The task: find the thickness of a hydrogen-capped film with (110) faces at which C (diamond) has a band gap of 8.24 eV, give or take 0.06 eV. Each trial is a non-SCC DFTB+LJ calculation run in DFTB+. For this exercise, a calculation can be done at 5.1, 8.8, 12.6 and 16.4 Å, but not in between or beyond these values.

Run one is at 16.4 Å and yields 7.77 eV. We began at one end of the range and got a value below the target. The search can only continue in one direction now. Trying 12.6 Å gives 7.90 eV. Still short of the target after a step in the right direction. We try 8.8 Å, further on, and get 8.20 eV. This is within the tolerance, so the search ends here.